# CdAg2 (I4/mmm): adjusting biaxial strain in the (001) plane to reach a set Fermi velocity

The Fermi velocity of CdAg2 (I4/mmm) should come to 14.320 ×10⁵ m/s, within 0.030 ×10⁵ m/s. The biaxial strain in the (001) plane that achieves this is sought with r2SCAN in VASP. All crystals were relaxed with PBEsol first. At -1.5, -0.75, 0 and +0.75 % a run is possible, and at no other setting.

The first run, at 0 %, gives 14.163 ×10⁵ m/s. The value falls short of the target. To find the direction, a second run is made at -1.5 %. Result: 13.779 ×10⁵ m/s. By a linear estimate, the target lies near +0.61 %. The next run uses the nearest setting, +0.75 %, and returns 14.326 ×10⁵ m/s. Close enough to 14.320 ×10⁵ m/s. The search stops after three runs.